We search 14 crystals of three elements for one with a density of 10.015 g/cm³. A deviation of up to 0.400 g/cm³ is accepted. Each candidate is calculated in turn with PBE in GPAW 26.7.0.

The mean atomic mass of all candidates is already available. It is listed below.

```
candidate          mean atomic mass (u)
CsPbCl3 (R3m)                        89
HfPtSi (Pnma)                       134
Fe3Co2Ni (P4/mmm)                    57
Cr3PtN (Pm-3m)                       73
BaPd2As2 (C2/m)                     100
ZrAlC2 (P4/mmm)                      36
Hf4C3N (Pm-3m)                       96
ZrTa2B6 (R-3m)                       58
CaTa2O6 (Fm-3m)                      55
Ca2Si3B (R32)                        29
TiSi3C4 (P3m1)                       23
AlCuS2 (P6_3/mmc)                    39
MnSnO4 (Cmmm)                        40
TaMoN2 (P6_3/mmc)                    76
```

Within crystals of three elements, crystals with a higher mean atomic mass mostly show a higher density. This comes from earlier results. It guides which candidate we try.

1. Fe3Co2Ni is the first candidate. It gives a density of 8.209 g/cm³.
2. This is below the target. A higher mean atomic mass should help. TaMoN2 has a mean atomic mass of 76 u, and its result is 12.089 g/cm³.
3. The last two results define a straight line. That line reaches the target at a mean atomic mass of about 66 u. Of the candidates left, Cr3PtN is nearest (73 u). It yields 10.724 g/cm³.
4. The value lies above the target. So the next candidate should have a lower mean atomic mass. We take ZrTa2B6, whose mean atomic mass is 58 u. The result is 10.041 g/cm³.

This crystal meets the target within the tolerance. No further candidates are needed.